### Determination of the pressure that yields a prescribed lattice parameter a in InNiPd2 (F-43m)

For InNiPd2 (F-43m), the pressure giving a lattice parameter a of 6.109 Å within 0.003 Å is searched for, using PBEsol as implemented in Quantum ESPRESSO. The settings considered here are restricted to 0, 2, 4 and 6 GPa.

A first calculation at 0 GPa gives 6.174 Å. It is known that pressure usually shortens the lattice parameters. With the current value too high, the calculation was therefore repeated at 4 GPa, which yielded 6.130 Å. A straight line through the last two runs reaches the target at about 5.9 GPa. The nearest available setting, 6 GPa, gives 6.109 Å. This lies within the tolerance, and the search was concluded after three runs.